Films with (010) faces: search for a crystal with the required ionisation energy

Among 15 films with (010) faces, a crystal with an ionisation energy of 7.4 eV (tolerance 0.1 eV) was sought. Each candidate was calculated in turn with PBE0@PBE in GPAW. The structures were not relaxed in these runs. They had been relaxed earlier with r2SCAN. Previously calculated band gaps of the candidates are listed below.

| candidate | crystal structure | film | band gap (eV) |
|---|---|---|---|
| Al4As3P(010) | Cm | 7.9 Å | 3.1 |
| Lu2Se3(010) | Immm | 5.5 Å | 3.6 |
| Ge6TeSe5(010) | Cm | 11.9 Å | 1.9 |
| KClO3(010) | P2_1/m | 5.6 Å | 7.7 |
| AlGaIn4N6(010) | Cm | 15.3 Å | 2.3 |
| AlGa4InN6(010) | Cm | 4.9 Å | 3.1 |
| Al2GaInN4(010) | Cm | 4.8 Å | 2.9 |
| Cd2HgTe2S(010) | Imm2 | 8.9 Å | 2.3 |
| Nb2O5(010) | Pmmn | 19.3 Å | 3.9 |
| Sr3P4(010) | Fdd2 | 8.6 Å | 2.4 |
| HgP4(010) | P2_1/c | 15.6 Å | 1.7 |
| TlAgSe(010) | Pnma | 9.2 Å | 2.5 |
| LaTaO4(010) | P2/c | 17.0 Å | 6.7 |
| Al2GaInSbAs3(010) | Cm | 6.2 Å | 1.6 |
| NaNO2(010) | Imm2 | 5.4 Å | 5.3 |

Previous results for films with (010) faces had shown that a larger band gap was mostly accompanied by a higher ionisation energy, and the next pick was based on this.

The search started with Al2GaInN4(010), which gave 6.5 eV.

Too low. The next candidate, Lu2Se3(010), had a larger band gap (3.6 eV) and gave 6.7 eV.

Since the value fell short of the target, NaNO2(010) was chosen for its larger band gap of 5.3 eV. The result was 8.1 eV.

A straight-line estimate through the two latest results pointed to a band gap near 4.5 eV. Among the candidates left, Nb2O5(010) (3.9 eV) was closest. Its result was 7.4 eV.

The requirement was met, and no further crystals were examined.